Goal: among 12 crystals of two elements, find one whose transverse speed of sound is 4.225 km/s within 0.200 km/s. Method: rev-vdW-DF2 calculations in VASP 6.6.1, one candidate after another. From earlier calculations, the mean nearest-neighbour distance of every candidate is already known:

```
candidate   structure  mean nearest-neighbour distance (Å)
GeS         rock salt                               2.7054
YZn         CsCl type                               3.0724
WO3            P6/mmm                               1.9136
ZnO          P4_2/mnm                               1.9557
WS2              Pa-3                               2.4210
WSe2             Pa-3                               2.5519
Zn3Mo      Cu3Au type                               2.7174
MgO         rock salt                               2.1109
HfTe2            Pa-3                               2.8997
PbS         NiAs type                               2.9982
ScN         rock salt                               2.2468
YGa3       Cu3Au type                               3.0057
```

Among crystals of two elements, a larger mean nearest-neighbour distance mostly goes with a lower transverse speed of sound, as earlier results show. We use this to choose among the candidates. Candidate 1 is WSe2, with a calculated transverse speed of sound of 2.353 km/s. This is too low, so the next candidate should have a smaller mean nearest-neighbour distance. We take ZnO, whose mean nearest-neighbour distance is 1.9557 Å. It gives 2.462 km/s. Too low. Following the rule of thumb, we pick WO3, with a smaller mean nearest-neighbour distance of 1.9136 Å. The result is 4.222 km/s. The target is met by WO3, with 4.222 km/s.